Targeting a prescribed density of FePd (CsCl type) via the pressure

For FePd (CsCl type), the pressure required for a density of 10.13 g/cm³ within 0.01 g/cm³ is located by successive PBEsol runs in the unnamed plane-wave code. Calculations are available only at the following settings: 0, 1.5, 3 and 4.5 GPa.

The search starts at 0 GPa, giving 9.98 g/cm³.

It is known that pressure raises the density. As the value so far is too low, the search moves to 1.5 GPa, which gives 10.06 g/cm³.

A straight line through the last two runs reaches the target at about 2.8 GPa. The nearest available setting, 3 GPa, gives 10.14 g/cm³.

This meets the target of 10.13 g/cm³ within tolerance, and the search stops.